I searched 11 crystals of space group Pm that contain phosphorus for a density of 4.57 g/cm³ within 0.10 g/cm³. The density of each candidate was computed individually with SevenNet-l3i5 in SevenNet 0.13.0.

Below, each candidate is listed with its mean atomic mass, which is already known.

| candidate | mean atomic mass (u) |
|---|---|
| Ga4Sb2AsP | 78.54 |
| MnFe3Co4P4 | 48.51 |
| Ga3In5Sb5P3 | 92.81 |
| Al8As3P5 | 37.22 |
| AlGa2In5Sb5P3 | 90.14 |
| Ga8As3P5 | 58.59 |
| In8As3P5 | 81.14 |
| TaWMo2As2P2 | 96.06 |
| AlGa3As3P | 61.49 |
| Ga4In2Sb5P | 95.69 |
| Ga2AsP | 61.34 |

For crystals of space group Pm that contain phosphorus, earlier results indicate that the density is mostly higher where the mean atomic mass is higher. I chose the candidates accordingly. A first calculation for Ga8As3P5 gave 4.46 g/cm³. To bring the value up, I chose Ga2AsP, whose mean atomic mass is higher at 61.34 u. Its result was 4.60 g/cm³. Its value matches the target of 4.57 g/cm³ within the tolerance, so this is the crystal I was looking for.